## Finding the biaxial strain in the (010) plane at which Ni3Cu3Sn2 (Pm) reaches a chosen in-plane stress

Problem: at which biaxial strain in the (010) plane does the in-plane stress of Ni3Cu3Sn2 (Pm) reach -3.334 GPa, within 0.600 GPa? We answer this with PBEsol calculations in VASP. Calculations are available only at the following settings: -2.4, -1.2, +1.2 and +2.4 %.

We begin at +2.4 % and obtain 5.073 GPa. Recall that more stretching needs more tensile stress. The value so far being too high, the next run takes -1.2 %, and the result is -3.243 GPa. With this result inside the tolerance, the search ends after two runs.